## Finding the share of Te replaced by As that gives GaInTe2 (R-3m) a chosen density of states near the Fermi level

At which share of Te replaced by As does the density of states near the Fermi level of GaInTe2 (R-3m) come to 0.400 states/eV per atom, within 0.006 states/eV per atom? The following runs with r2SCAN in VASP 6.6.1 settle this. Runs are limited to 0, 7.14, 12.5 and 25 %, and no other setting can be chosen.

The search begins with a run at 7.14 %, which gives 0.380 states/eV per atom. The result lies below the target. A second run at 12.5 % is needed to find the direction, and it gives 0.338 states/eV per atom. Since the last step went the wrong way, we switch to 0 % and get 0.399 states/eV per atom. That is close enough to 0.400 states/eV per atom to fall within the tolerance, and the search stops after three runs.

All runs described so far are summarized below, listed in the order they were performed.

```
share replaced (%)  DOS within 0.4 eV of the Fermi level (states/eV per atom)
7.14                                                                    0.380
12.5                                                                    0.338
0                                                                       0.399
```